The task is to find, among 11 films with (110) faces that contain oxygen, a crystal whose band gap lies within 0.09 eV of 3.65 eV. Candidates are calculated one after the other with PBE in VASP 6.6.1.

Earlier calculations provide the mean nearest-neighbour distance for every candidate, as listed in the table.

```
candidate      crystal structure                     film  mean nearest-neighbour distance (Å)
ScPO4(110)              I4_1/amd                    7.1 Å                                1.656
Si2N2O(110)               Cmc2_1                   14.2 Å                                1.667
SnO2(110)                      –   7 Å, Sn at the surface                                2.025
Li2O(110)           antifluorite                   11.5 Å                                1.967
HfTiO4(110)             I4_1/amd                    9.6 Å                                1.870
Mg7Ni2O9(110)                  –  14 Å, Ni at the surface                                2.067
TaBiO4(110)             I4_1/amd                   10.6 Å                                1.937
SiO2(110)                  I-42d                   10.7 Å                                1.602
Mg2SO(110)                P4/mmm                    9.7 Å                                2.239
ZrTiO4(110)               Pmc2_1                    7.2 Å                                1.884
MgO(110)                       –  10 Å, Mg at the surface                                2.065
```

Since earlier results for films with (110) faces that contain oxygen show that those with a larger mean nearest-neighbour distance mostly have a smaller band gap, the mean nearest-neighbour distance of each candidate offered a guide to where its band gap would lie.

For the first candidate, Mg2SO(110), the calculated band gap is 3.13 eV. This is below the target, and Mg7Ni2O9(110) is chosen next for its smaller mean nearest-neighbour distance of 2.067 Å. It yields 0.00 eV. The result for Mg7Ni2O9(110) moved away from the target, against the rule of thumb, so the mean nearest-neighbour distance is not all that counts. The search continues. With the value too low, a candidate with a smaller mean nearest-neighbour distance follows. SiO2(110), whose mean nearest-neighbour distance is 1.602 Å, gives 3.66 eV. With this, the search has found the crystal it was looking for after three runs.